The question was at which strain along [010] under uniaxial stress the uniaxial stress of TiAl2CoNi2 (Amm2) reached 1.8 GPa, within 0.3 GPa. I answered it with calculations using r2SCAN in VASP. Only the settings -1.6, -0.8, +0.8 and +1.6 % were available for runs, so I could not check anything in between.

Starting at +1.6 %, I got 3.4 GPa. Since more stretching needs more tensile stress and the current value was too high, the next run went to -0.8 %. That run gave -1.7 GPa. From a linear estimate based on the last two runs, the target lay at about +0.85 %. I used +0.8 %, the nearest setting available, and got 1.7 GPa. That matched the target of 1.8 GPa within the tolerance, so I stopped.